Among 14 crystals of space group Cmmm, one with a Debye temperature of 389.5 K is sought. The tolerance is 10.0 K. Candidates are calculated one after another with PBEsol in VASP 6.6.1. The mean nearest-neighbour distance of each candidate is known from earlier calculations. The table lists these values.

| candidate | mean nearest-neighbour distance (Å) |
|---|---|
| HfSiSn2O8 | 1.92 |
| NbWMo2 | 2.71 |
| ScTaO4 | 2.00 |
| ZrGe2SnO8 | 1.93 |
| ZrGeO4 | 1.94 |
| HfGeO4 | 1.94 |
| TaSi | 2.58 |
| ScNbO4 | 1.99 |
| NbWSi4 | 2.64 |
| NbAg | 2.70 |
| RuGeO4 | 1.92 |
| TiGeO4 | 1.91 |
| Al2CoNi | 2.46 |
| Y3GaN4 | 2.30 |

Within crystals of space group Cmmm, the Debye temperature is mostly lower where the mean nearest-neighbour distance is larger. This rule from earlier results directs the search.

The first candidate is ZrGe2SnO8. Its Debye temperature comes out as 620.3 K. The result is too high. So the search turns to a larger mean nearest-neighbour distance. The choice is TaSi, at 2.58 Å. Its result is 383.2 K. The target of 389.5 K is reached within the tolerance. This crystal is the answer, found after two runs.